**Protocol: the biaxial strain in the (110) plane needed for a target mean nearest-neighbour distance of Ba2RuO4 (I4/mmm)**

I want to find the biaxial strain in the (110) plane at which Ba2RuO4 (I4/mmm) has a mean nearest-neighbour distance of 2.2640 Å, within 0.0020 Å. For this, I run PBE calculations in Quantum ESPRESSO. The set of settings I can compute is fixed to -1.5, 0, +1.5 and +3 %, and no other setting can be checked.

At 0 %, the first calculation yields 2.2308 Å. The last run left the value too low. Given that stretching a crystal usually moves its atoms apart, the next setting should be +1.5 %. With it I get 2.2575 Å. The last change was correct in direction but insufficient. The run at +3 % gives 2.2629 Å. This is within the tolerance, so I stop here.